Target: a mean nearest-neighbour distance of 2.4906 Å, within 0.0100 Å, for GaAlSb2 (R3m). Setting varied: share of Sb replaced by As. Method: PBE in GPAW. Only the settings 0, 25, 50, 75 and 100 % can be computed.

A first calculation at 50 % returns 2.5474 Å. The value lies above the target. With one point the direction is unknown, so a second run follows at 100 %, giving 2.4851 Å. Result: 100 %, giving 2.4851 Å, which meets the target after two runs.